### Candidates for a given band gap among crystals that contain aluminium

It is to be found which of 9 crystals that contain aluminium reaches a band gap of 1.83 eV to within 0.10 eV. For this, PW91 calculations in PySCF 2.15.1 are run on one candidate at a time. Before the values were calculated, the structures were relaxed with PBE. For all candidates, the mean atomic mass is known in advance. The values are given in the following table.

| candidate | structure | mean atomic mass (u) |
|---|---|---|
| AlN | zinc blende | 20.49 |
| AlB3N4 | P-43m | 14.43 |
| Al2InP3 | P3m1 | 43.62 |
| Al2InSb3 | P3m1 | 89.01 |
| Al5W | P6_322 | 53.12 |
| Al2SbAs | Pmc2_1 | 62.66 |
| Al2InAs3 | P3m1 | 65.59 |
| ScAlN2 | P3m1 | 24.99 |
| AlSb | zinc blende | 74.37 |

In choosing candidates, use is made of earlier results for crystals that contain aluminium, in which a smaller band gap was mostly found where the mean atomic mass was higher.

1. A first calculation was made for AlN, giving 3.37 eV.
2. The last result lies above the target, which points to a crystal with a higher mean atomic mass. Al5W, at 53.12 u, produces 0.00 eV.
3. From a straight line through the last two points, the target is expected at a mean atomic mass of about 35.40 u. The run was made for Al2InP3, whose mean atomic mass of 43.62 u is closest, giving 1.37 eV.
4. To bring the result up, a candidate with a lower mean atomic mass is needed. The next calculation is for ScAlN2, with a mean atomic mass of 24.99 u, and gives 3.15 eV.

The search has been concluded without a match. On the basis of the results obtained so far and the rule used to guide the search, the wanted crystal is expected to have a mean atomic mass between 24.99 u and 43.62 u, but none of the untried candidates falls in that range. The closest result, 1.37 eV, was obtained for Al2InP3.